Finding the biaxial strain in the (010) plane that gives LaScSi2O7 (C2) a chosen minimum direct gap

At which biaxial strain in the (010) plane does the minimum direct gap of LaScSi2O7 (C2) reach 5.32 eV, within 0.01 eV? Calculations with r2SCAN in VASP answer this. The possible settings are 0, +0.8, +1.6 and +2.4 %. Values between them were not calculated.

The first run is made at 0 %. The result is 5.44 eV.

A result that is too high at an extreme setting leaves settings on one side only. The search therefore continued with +0.8 %. This run gave 5.43 eV.

The last step went the right way but not far enough. The next run is at +1.6 %, further on. It gives 5.41 eV.

The value moved toward the target but did not reach it. So +2.4 % is tried next. It gives 5.32 eV.

The value is within the tolerance of the target, so the search stopped.

Each run described above is listed below. The rows follow the order of the runs.

```
strain (%)  minimum direct gap (eV)
0                              5.44
0.8                            5.43
1.6                            5.41
2.4                            5.32
```